We search for the pressure at which the density of TiNi2Sn (Heusler) reaches 8.666 g/cm³ within 0.020 g/cm³, using PET-OMAD-S calculations in UPET. The available settings are limited to 0, 2, 4, 6 and 8 GPa.

At 0 GPa, the first calculation yields 8.567 g/cm³. So far the result is too low. From physics, pressure raises the density. This points to 4 GPa, and the run gives 8.773 g/cm³. The last two runs define a straight line that meets the target at about 1.9 GPa. We therefore calculate at 2 GPa, the nearest option, which gives 8.672 g/cm³. This value is within the tolerance, which ends the search.

We summarize all of these runs in the table below, listed in the order in which they ran.

| pressure (GPa) | density (g/cm³) |
|---|---|
| 0 | 8.567 |
| 4 | 8.773 |
| 2 | 8.672 |